At which pressure does the mean nearest-neighbour distance of Zn2CrTe3 (Imm2) come to 2.59 Å? We accept results within 0.01 Å. The calculations use SevenNet-0 in SevenNet. Only the following settings are possible for the runs: 0, 1.5, 3 and 6 GPa.

We start at 0 GPa. The result is 2.68 Å. The value so far is too high. We know that pressure usually brings the atoms closer together. So the next run used 1.5 GPa. It gave 2.65 Å.

The last step went the right way, but not far enough. So we go further, to 3 GPa. This gives 2.63 Å. From the last two runs, a straight line puts the target near 6.0 GPa. We use 6 GPa, which is nearest. This gives 2.59 Å. This is within the tolerance, and the search is finished.